### Setting the minimum direct gap of SiGe5N8 (R-3m) by varying the biaxial strain in the (0001) plane

We search for the biaxial strain in the (0001) plane that sets the minimum direct gap of SiGe5N8 (R-3m) to 1.85 eV within 0.03 eV. Each run uses PBEsol in Quantum ESPRESSO 7.5. Calculations are available only at 0, +1, +2 and +3 %.

The first run, at 0 %, gives 2.12 eV.

A value that is too high results from the first, extreme setting. Only the settings on one side stay in play. +2 % follows and gives 1.86 eV.

The search is complete after two runs, as this result lies within the tolerance.